Finding the share of Zn replaced by Ag at which Zn (hcp) reaches a given lattice parameter a

Problem: find the share of Zn replaced by Ag for which the lattice parameter a of Zn (hcp) equals 2.8248 Å within a tolerance of 0.0080 Å. Calculations use PBEsol in VASP 6.6.1. Consider only 12.5, 62.5, 75 and 100 %, since runs at any other setting are not possible here.

We begin at 62.5 % and obtain 2.7856 Å. Since the value is too low and one run does not fix the direction, a second point is taken at 12.5 %. It gives 2.7134 Å. The line through the two most recent results meets the target at roughly 90 %. Rounded to an available setting, this is 100 %, giving 2.8651 Å. From the last two runs, a linear estimate gives 77 %. The run at the nearest setting, 75 %, yields 2.8286 Å. This lies within the tolerance, and the search ends.

For reference, every run is collected in the following table, in order of execution.

```
share replaced (%)   a (Å)
62.5                2.7856
12.5                2.7134
100                 2.8651
75                  2.8286
```